### Biaxial strain in its plane as a handle on the mean nearest-neighbour distance of MoSe2 (single layer)

The question here is which biaxial strain in its plane brings the mean nearest-neighbour distance of MoSe2 (single layer) to 2.511 Å, with a tolerance of 0.001 Å. The runs were done with PBEsol in VASP. The set of possible settings is limited to -1, -0.5, 0, +0.5 and +1 %.

The first run, at +1 %, gives 2.524 Å. So far the result is too high, and stretching a crystal usually moves its atoms apart. That points to +0.5 % as the next setting. It gives 2.520 Å. A straight line through the last two runs reaches the target at about -0.62 %. The nearest available setting is -0.5 %, which gives 2.514 Å. A linear estimate from the last two runs puts the target near -1.00 %. We run at -1 %, the closest setting available, and get 2.511 Å. That is close enough to the target of 2.511 Å, and the search stops.